Finding the strain along [001] under uniaxial stress that gives HfMoP2 (Imm2) a chosen Fermi velocity

The task is to find the strain along [001] under uniaxial stress at which the Fermi velocity of HfMoP2 (Imm2) reaches 3.129 ×10⁵ m/s, within 0.007 ×10⁵ m/s. Calculations with PBEsol in SIESTA answer it. The search is limited to -2.4, -1.6, -0.8 and 0 %. Runs cannot be made at any other setting.

A first calculation at 0 % gives 3.064 ×10⁵ m/s. The first run used the setting at one end of the range. Its value was too low. Only settings on one side remain. The next run uses −0.8 %. It gives 3.084 ×10⁵ m/s. The last two runs suggest, on a straight line, a setting of about −2.60 %. The nearest available one is −2.4 %. At −2.4 %, the value is 3.199 ×10⁵ m/s. The last two runs define a straight line. It meets the target near −1.43 %. The run is made at −1.6 %, the nearest setting, and gives 3.126 ×10⁵ m/s. That is close enough to 3.129 ×10⁵ m/s. No further runs are needed.

Below is the full list of runs. The rows follow the order of the calculations.

```
strain (%),mean Fermi velocity (×10⁵ m/s)
0,3.064
-0.8,3.084
-2.4,3.199
-1.6,3.126
```